A target degree of spin polarisation near the Fermi level among crystals that contain oxygen

The question is which of 8 crystals that contain oxygen has a degree of spin polarisation near the Fermi level of 49 % to within 2 %. The degree of spin polarisation near the Fermi level is obtained candidate by candidate from PBEsol calculations in GPAW 26.7.0. Before these calculations, the structures were relaxed with r2SCAN, which is not the method used for the values themselves.

The table below gives the mean atomic mass of each candidate, which is already known.

| candidate | structure | mean atomic mass (u) |
|---|---|---|
| InFeO3 | R3c | 43.7 |
| Ba2CoWO6 | Fm-3m | 61.3 |
| NbFePb2O6 | P4/mmm | 65.9 |
| CoWPb2O6 | Fm-3m | 75.3 |
| TaFePb2O6 | Pmm2 | 74.7 |
| Fe2O3 | R-3c | 31.9 |
| VPbO3 | P4mm | 61.2 |
| Ba2NbFeO6 | P4/mmm | 51.9 |

Earlier results for crystals that contain oxygen show that those with a higher mean atomic mass mostly have a higher degree of spin polarisation near the Fermi level, and we use this to guide the choice of the next candidate. Fe2O3 is calculated first, and its degree of spin polarisation near the Fermi level is 26 %. The value is too low. A higher mean atomic mass should help, so we take InFeO3, whose mean atomic mass is 43.7 u, and obtain 48 %. The search is thus finished after two runs, since this crystal is the one we set out to find.